Search among 10 crystals of four elements for an elastic constant C33 of 57.23 GPa (tolerance 9.00 GPa). Each candidate run separately, PBE in the unnamed code.

From earlier calculations, volume per atom is already available for each candidate:

| candidate | structure | volume per atom (Å³) |
|---|---|---|
| Ba2ZrSnO6 | P4/mmm | 14.8 |
| Ba2SrZr3O9 | P4/mmm | 14.9 |
| FeNi4Ir2Ge | P4/mmm | 12.4 |
| CaAg2IN | P4/mmm | 20.8 |
| K4TaSbO6 | P3 | 17.9 |
| LuGaIn2O6 | P-6m2 | 13.3 |
| AlGaAg2Se4 | I-4 | 25.5 |
| Y2ScGaN4 | I4/mmm | 13.1 |
| Sr3LiTaO6 | R-3c | 14.5 |
| YSc3InN5 | R3m | 12.4 |

Guide for the search: in earlier results for crystals of four elements, elastic constant C33 mostly falls as volume per atom rises, a larger volume per atom going with a lower elastic constant C33.

Start with K4TaSbO6: 107.42 GPa. Above target. The next candidate, CaAg2IN, has a larger volume per atom of 20.8 Å³ and returns 86.81 GPa. From the last two results, linearly, target at volume per atom ≈ 25.0 Å³. AlGaAg2Se4 comes closest with 25.5 Å³ and gives 62.45 GPa. Accepted as the crystal looked for. Total: three runs.